## Finding the thickness of a film with (111) faces that gives K2Se (antifluorite) a specified electron affinity

This problem asks for the thickness of a film with (111) faces that brings the electron affinity of K2Se (antifluorite) to 1.21 eV, within 0.01 eV. Each run is a PBE calculation in CP2K. All calculations use crystal structures that had previously been relaxed with LDA. Runs are possible at 4.3, 8.6, 12.9 and 17.2 Å, and at no intermediate or other setting.

At 8.6 Å, the first calculation yields 1.25 eV. This exceeds the target. To learn which way to go, a second run is made at 12.9 Å, which gives 1.21 eV. The result agrees with the target of 1.21 eV within the tolerance, so the search is complete after two runs.